The mean nearest-neighbour distance of Hg6Te3SeS2 (Cm) should come to 2.652 Å, within 0.001 Å. Runs with MACE-MPA-0+D3(BJ) in MACE 0.3.16 search for the biaxial strain in the (001) plane that gives it. Settings are limited to -2, -1, 0, +1 and +2 %.

At 0 %, the first run gives 2.654 Å. The value so far is too high. Since stretching a crystal usually moves its atoms apart, the next run uses -1 %, which gives 2.651 Å. This meets the target of 2.652 Å within tolerance, and no further runs are needed.